# Choosing the biaxial strain in the (001) plane that gives MgO (rock salt) a wanted mean nearest-neighbour distance

We look for the biaxial strain in the (001) plane at which MgO (rock salt) has a mean nearest-neighbour distance of 2.0965 Å. A deviation of up to 0.0020 Å is accepted. The calculations use PBEsol in Quantum ESPRESSO 7.5. We can run calculations at the following settings only: -1.5, -1, -0.5 and 0 %.

The first run is at 0 %. It gives 2.1082 Å.

The last value was too high. It is known that stretching a crystal usually moves its atoms apart. We therefore try -0.5 %. With this setting the result is 2.0977 Å.

The result lies within the tolerance. The search took two runs in total.